The task is to find, among 11 crystals that contain ruthenium, a crystal whose shear modulus is 104 GPa within 2 GPa. The calculations use WC in SIESTA 5.4.2. They are done one candidate at a time.

Earlier calculations give the volume per atom of each candidate. The table lists these values.

```
candidate     structure  volume per atom (Å³)
FeRuSe4            P2/m                  17.5
ScRu          CsCl type                  16.0
HfRu          CsCl type                  16.6
Al2NiRu          P4/mmm                  12.6
Pt3Ru        Cu3Au type                  14.7
HfRuTe     half-Heusler                  20.5
RuWO4              Cmmm                  10.8
Pd3Ru        Cu3Au type                  14.3
ZrRuTe     half-Heusler                  20.8
RuO2             rutile                  10.4
Ni3Ru        Cu3Au type                  11.2
```

We know something from earlier results. In crystals that contain ruthenium, the shear modulus is mostly lower when the volume per atom is larger. The search uses this.

The search begins with ScRu, which gives 60 GPa.

Below the target, so we move to a smaller volume per atom. RuWO4 (10.8 Å³) yields 108 GPa.

The linear estimate from the last two results is a volume per atom of about 11.2 Å³. Among the remaining candidates, Ni3Ru is nearest, with 11.2 Å³. The result is 103 GPa.

With 103 GPa, Ni3Ru reaches the target of 104 GPa. The search ends after three runs.